**Finding the biaxial strain in the (001) plane that gives TiO (C2/m) a desired volume per atom**

This section seeks the biaxial strain in the (001) plane at which TiO (C2/m) attains a volume per atom of 10.356 Å³, to within 0.020 Å³, using PET-MAD-S 1.6 as implemented in UPET 0.3.1. Calculations are available only at -3, -2, -1 and 0 %, so the answer can be given only in terms of these settings.

The first run, at −3 %, gives 10.226 Å³. The value obtained so far is too low, and since stretching a crystal usually gives it more volume, the next run was placed at −2 %, which gave 10.362 Å³. No further calculation is required, as this result already lies within the tolerance.